To find which of 13 crystals that contain antimony reaches an effective electron mass of 0.48 mₑ (within 0.02 mₑ), I calculated candidates one after the other using PBEsol in GPAW 26.7.0.

The table below collects the band gap of the candidates from earlier calculations.

| candidate | band gap (eV) |
|---|---|
| Ba2SbI (P3m1) | 1.43 |
| Li2CuSb (F-43m) | 0.47 |
| NaLi5Sb2 (P3m1) | 0.60 |
| Na3Sb (P6_3/mmc) | 0.44 |
| Al4SbAs3 (I-42m) | 1.04 |
| LaMg2SbO6 (R-3) | 3.50 |
| Al2Ga2SbAs3 (Pmm2) | 0.41 |
| CsNa2Sb (Heusler) | 0.71 |
| Al3Ga2InSb6 (Pm) | 0.58 |
| BSbO4 (I4_1/amd) | 1.65 |
| Ca4SbBr2N (I-4m2) | 1.35 |
| Al4Ga4SbAs7 (Pm) | 0.40 |
| Al3GaSbAs3 (Pmm2) | 0.81 |

Among crystals that contain antimony, a larger band gap has mostly gone with a larger effective electron mass in earlier results. That steered which candidate I picked next. The first candidate was Ba2SbI, and its effective electron mass came out as 0.71 mₑ. Too high, so I picked Li2CuSb, whose band gap of 0.47 eV is smaller. Its result was 0.47 mₑ. That matches the target of 0.48 mₑ, so the search among the crystals ended here after two runs.